The aim is to find the biaxial strain in the (0001) plane at which Li16Nb2N8O (R-3) has a band gap of 3.385 eV, within 0.005 eV. Method: AM05 in SIESTA. Structures had been relaxed with PBE before these calculations. The search is limited to -1.6, -0.8, 0, +0.8 and +1.6 %, as runs at other settings are not possible.

First run: 0 %, result 3.410 eV. The value is above the target. With one run the direction is unknown, so a second run follows at -1.6 %. It gives 3.456 eV.

The last two results, joined by a straight line, hit the target at about +0.87 %. A run at +0.8 %, the nearest setting, gives 3.384 eV. This meets the target of 3.385 eV within the tolerance, and the search ends after three runs.